There are 11 crystals of the CsCl type to choose from. We look for one with a bulk modulus of 173.6 GPa, within 5.0 GPa. The bulk modulus is calculated with PBE in VASP, one candidate at a time. For each candidate, the mean nearest-neighbour distance is already known from previous calculations. The table collects them.

| candidate | mean nearest-neighbour distance (Å) |
|---|---|
| NiSi | 2.456 |
| LaMg | 3.434 |
| TiAu | 2.834 |
| CaTl | 3.381 |
| AgPb | 3.172 |
| CoGe | 2.537 |
| AlFe | 2.489 |
| CuHg | 2.802 |
| InMo | 2.871 |
| ZrRh | 2.855 |
| LuMg | 3.226 |

For crystals of the CsCl type, earlier results link two properties. A larger mean nearest-neighbour distance mostly comes with a lower bulk modulus. We pick candidates with this in mind.

LaMg is calculated first. Its bulk modulus is 34.8 GPa. The result is below the target. The next candidate should have a smaller mean nearest-neighbour distance. We take CoGe, whose mean nearest-neighbour distance is 2.537 Å. It gives 154.4 GPa. The last result is too low. We therefore try NiSi, whose mean nearest-neighbour distance of 2.456 Å is smaller. This gives 171.9 GPa. The value agrees with 173.6 GPa within the tolerance. So this crystal is the one we wanted.